# Finding the pressure at which V4CN3 (P3m1) reaches a given volume per atom

The task is to determine at which pressure the volume per atom of V4CN3 (P3m1) comes to 10.83 Å³ within 0.01 Å³. Each run is a SevenNet-l3i5 calculation in SevenNet. In this exercise the calculations can be carried out only at the settings 0, 1.5, 3 and 4.5 GPa, so the answer must be chosen from among these values.

Starting at 0 GPa, we find 10.98 Å³. At this stage the value is too high. It is known that pressure lowers the volume per atom, and so the setting 1.5 GPa should bring the value closer to the target. The run gives 10.91 Å³. If the last two results are joined by a straight line, the target falls at about 3.2 GPa. We calculate at 3 GPa, the available setting nearest to it, and get 10.83 Å³. The result lies within the tolerance, and the search for 10.83 Å³ is complete after three runs.